The aim is to find the strain along [111] under uniaxial stress at which the volume per atom of IrTe2 (Pa-3) equals 23.01 Å³ to within 0.02 Å³. I use PET-MAD-S 1.6 calculations carried out with UPET. The settings available to me were -1.5, 0, +1.5 and +3 %, and I have no results in between.

At 0 %, the first calculation yields 23.17 Å³.
At this point my result was too high. It is known that stretching a crystal usually gives it more volume, so the next setting I chose was -1.5 %, and it yielded 23.02 Å³.
This matches the target of 23.01 Å³ within the tolerance, so I stopped the search after two runs.